Using PBE in the unnamed plane-wave code, we look for the pressure at which the mean nearest-neighbour distance of Re3B (Cmcm) equals 2.218 Å to within 0.001 Å. For this question the available settings are 0, 3, 6 and 9 GPa. Intermediate values cannot be run.

At 0 GPa, the first calculation gives 2.233 Å. The result so far is too high, and pressure usually brings the atoms closer together. On that basis the search continues with 3 GPa, which returns 2.228 Å. From the last two runs, a linear estimate gives about 9.0 GPa. At 9 GPa, the nearest available setting, the result is 2.218 Å. With this result inside the tolerance, the search is complete. It took three runs in total.